For ZnGeO3 (R-3) we search for the biaxial strain in the (0001) plane that gives a volume per atom of 10.223 Å³ within 0.030 Å³. Each run is a PBEsol calculation in the unnamed code. Calculations can be done at -2.4, -1.2, 0, +1.2 and +2.4 %, and at no other setting.

We start at 0 % and get 9.908 Å³. The current result is too low. It helps to recall that stretching a crystal usually gives it more volume. Following that, we moved to +1.2 %, with a result of 10.055 Å³. From the last two runs, a straight line predicts the target at roughly +2.6 %. The nearest setting on offer is +2.4 %. It yields 10.205 Å³. The result lies within the tolerance, and we stop the search at this point.